This study identifies, by calculation, the thickness of a film with (11-20) faces required for the electron affinity of MgHgO2 (P3m1) to equal 5.969 eV within 0.090 eV. All runs use PBEsol as implemented in VASP 6.6.1. Runs are available exclusively at 5.1, 6.7, 8.4 and 10.1 Å, and no intermediate settings were examined.

At 5.1 Å, the first run returns 4.233 eV. The starting setting lay at the end of the available range and produced a value that was too low. Only settings on one side are thus admissible, and 8.4 Å, tested next, gives 5.097 eV.

Moving further in the same direction, to 10.1 Å, is required, as the last step did not go far enough. The result is 5.980 eV. The target is reproduced within the tolerance, and the search terminates at this point.